The aim is a net spin moment per atom of 0.65 μB, within 0.02 μB, among 8 crystals that contain palladium. Each candidate gets its own r2SCAN calculation in the unnamed plane-wave code. The geometries used here come from an earlier relaxation with LDA. The table below collects the density of states near the Fermi level of each candidate, known from previous calculations.

```
candidate,structure,DOS within 0.2 eV of the Fermi level (states/eV per atom)
Co2Ni2Pd,I4mm,0.8
Co5NiPd2,P3m1,0.8
Co5Pd2Pt,P3m1,0.8
Ni3Pd,Pmm2,1.6
Co3Pd,Pmm2,0.7
Mn2CoPd,Pmmm,0.8
Fe3NiPdPt,P3m1,0.6
FeCo5Pd2,P3m1,0.8
```

Guiding the choice: in earlier results for crystals that contain palladium, those with a higher density of states near the Fermi level mostly had a smaller net spin moment per atom.

A first calculation on Co3Pd returns 1.46 μB. Above target, so the next pick is Ni3Pd, whose density of states near the Fermi level, 1.6 states/eV per atom, is higher. Result: 0.65 μB. Close enough to 0.65 μB. This crystal is the one, found after two runs.